We want to find the strain along [111] under uniaxial stress at which the volume per atom of AlFeCo2 (Heusler) comes to 11.60 Å³, to within 0.01 Å³, and use SevenNet-0 calculations in SevenNet 0.13.0 for this purpose. We cannot choose the setting freely, because runs are possible only at -1.5, -0.75, 0, +0.75 and +1.5 %.

At -1.5 %, the starting point, the result is 11.53 Å³. Our current result is too low. We know from physics that stretching a crystal usually gives it more volume. This points to 0 % as the next setting, and the calculation gives 11.60 Å³. This is within the tolerance of the target, so the search ends here.